The question here is which of 8 crystals that contain selenium has a band gap of 0.9 eV, within 0.1 eV. The band gap is calculated with LDA in CP2K 2026.2, one candidate at a time. The crystal structures were relaxed beforehand with a different method, r2SCAN.

The mean atomic mass of each candidate is already known and is listed below.

| candidate | mean atomic mass (u) |
|---|---|
| Mg3Se2S (P-3m1) | 43.82 |
| MgZn8CdSe10 (P3m1) | 72.47 |
| Cu2AgSbSe4 (I-42m) | 84.08 |
| Mg6Te5Se (Cmmm) | 71.90 |
| Zn3PbTe2Se2 (Pm) | 102.06 |
| Mn2SeSO8 (Amm2) | 29.07 |
| Hg6Te5Se (Cmmm) | 160.04 |
| Zn6CdTe4Se3 (R3m) | 89.43 |

In earlier results for crystals that contain selenium, the band gap was mostly smaller when the mean atomic mass was higher. The next candidate is chosen with this in mind. Starting with Zn3PbTe2Se2, we obtain 0.4 eV. The value lies below the target. The next candidate, Mg6Te5Se, has a lower mean atomic mass of 71.90 u and yields 0.3 eV. Mg6Te5Se moves the result away from the target, against what its mean atomic mass would suggest. The search continues with this in mind. Since the value falls short of the target, Mn2SeSO8 was taken next because of its lower mean atomic mass of 29.07 u. The result is 0.9 eV. The search therefore ends with this crystal.